### The band gap of AlBPN (P3m1) as a function of the biaxial strain in the (0001) plane

Calculations with PBEsol in Quantum ESPRESSO are used to find a biaxial strain in the (0001) plane for AlBPN (P3m1). At that setting, the band gap should equal 0.75 eV within 0.03 eV. The choice of setting is limited. A run can be made at -3, -2, -1 and 0 % only.

We begin at 0 %. The result is 1.13 eV. The value from the first run is too high. That run used the outermost setting, so nothing lies further in that direction. We therefore turn to -1 %, and obtain 0.95 eV. A straight line through the last two runs reaches the target at about -2.1 %. The nearest available setting is -2 %. It gives 0.77 eV. The result is close enough to 0.75 eV. The search is complete after three runs.

All runs are collected in the following table. They appear in the order of calculation.

| strain (%) | band gap (eV) |
|---|---|
| 0 | 1.13 |
| -1 | 0.95 |
| -2 | 0.77 |